The task is to find the strain along [110] under uniaxial stress at which BeTe (zinc blende) has a uniaxial stress of -1.15 GPa, within 0.20 GPa, using PET-MAD-S 1.6 in UPET. Calculations are available only at the following settings: -2.4, -1.2, +1.2 and +2.4 %.

The first run, at +1.2 %, gives 1.15 GPa.

Because more stretching needs more tensile stress and the value so far is too high, -2.4 % is the setting to try next. It gives -2.49 GPa.

By a linear estimate, the target lies at about -1.1 %. The next run uses the nearest available setting, -1.2 %, and gives -1.19 GPa.

With this value inside the tolerance, the search is complete after three runs.